Which of the crystals that contain arsenic has the wanted Young's modulus

The task: among 9 crystals that contain arsenic, find one with a Young's modulus of 108.65 GPa, within 3.00 GPa. Each candidate is calculated in turn with PET-MAD-S 1.6 in UPET. The volume per atom of every candidate is known from earlier calculations. Here they are.

\begin{tabular}{lr}
\hline
candidate & volume per atom (Å³) \\
\hline
InB2Sb2As (I-4m2) & 21.974 \\
Al2GaAs2N (P3m1) & 18.454 \\
InBAsP (P3m1) & 19.334 \\
AlGaInAs2P (Cc) & 23.680 \\
Ga5SbAsP3 (R3m) & 22.328 \\
AlGaIn2B2As6 (Cm) & 21.020 \\
Ga3In3AsP5 (P3m1) & 23.354 \\
CdSiAs2 (R3m) & 24.962 \\
LiSn2As2 (R-3m) & 23.542 \\
\hline
\end{tabular}

We can use a trend here. Earlier results for crystals that contain arsenic show that the Young's modulus is mostly lower where the volume per atom is larger. This points to the next candidate.

1. First up: LiSn2As2, with a Young's modulus of 48.52 GPa.
2. The value is below the target. Next is Al2GaAs2N, with a smaller volume per atom of 18.454 Å³. It gives 108.61 GPa.

Close enough. This is the crystal with a result near 108.65 GPa, and no more candidates are needed.